Goal for SrZrO3 (Pnma): find the share of Sr replaced by Ba at which its density reaches 5.384 g/cm³, within 0.040 g/cm³. We calculate this with PBE in VASP. The available settings are limited to 0, 25, 50, 75 and 100 %, and the answer must be sought among these.

Run 1 at 100 % gives 6.042 g/cm³.

Since the first run already used an extreme setting and its value was too high, the search can only move one way. 75 % is next and gives 5.861 g/cm³.

A straight line through the last two runs hits the target at about 9 %. The nearest available setting is 0 %, which gives 5.317 g/cm³.

Since 0 % and 75 % bracket the target, 50 % is next. Result: 5.683 g/cm³.

With the target between 0 % and 50 %, the next run is at 25 %. It gives 5.500 g/cm³.

Between 0 % and 25 %, which sit next to each other among the available settings, the result passes through 5.384 g/cm³, but neither run lands within the tolerance. We keep 0 % as the closest, at 5.317 g/cm³. Drawing a straight line between the two gives about 9 % for the target.